Here is how I found the pressure at which Sc2ZrPbO6 (R32) has a change in volume per atom of −5.285 %, to within 0.300 %. All runs were done with PET-OMAD-S in UPET. Bear in mind that the calculations can be set up at 4, 8, 12 and 16 GPa and at no other settings.

The first run, at 16 GPa, gave −9.156 %. Because the run at the end of the range already gave too low a value, the remaining candidates all lay on one side of it. Of those, 8 GPa was next, and it gave −5.161 %. Since this lies within the tolerance, the search was complete after two runs. An interpolation between the runs puts exactly −5.285 % at around 8.25 GPa.